## Identifying, among crystals of space group R3, a crystal with the required band gap

The question is which of 13 crystals of space group R3 has a band gap of 5.9 eV, to within 0.2 eV. The band gap is calculated for one candidate at a time with VASP at the rSCAN level. Before these calculations, the structures were relaxed using PBEsol.

The mean atomic mass is already known for every candidate and is listed in the following table.

```
candidate       mean atomic mass (u)
Li2WSnSe6                       79.0
ScAl3O6                         22.2
Ti3AlO6                         26.7
La5ScO9                         58.9
YScAl2O6                        28.4
Li2WSnTe6                      108.2
V2InTlO6                        51.7
ScGa3O6                         35.0
ScFe2BiO6                       46.2
Mg2SiGeO6                       24.5
Li2WSnS6                        50.9
Li2Ta3NbAg2O12                  52.9
ScRuBi2O6                       66.0
```

Which candidate to try is decided with reference to crystals of space group R3, for which earlier work shows that a higher mean atomic mass is mostly accompanied by a smaller band gap. The first candidate is Li2WSnS6, whose band gap comes out at 0.7 eV. The value lies below the target, and ScAl3O6, whose mean atomic mass of 22.2 u is lower, is tried next. The result is 5.8 eV. This crystal therefore meets the requirement, and the search is complete.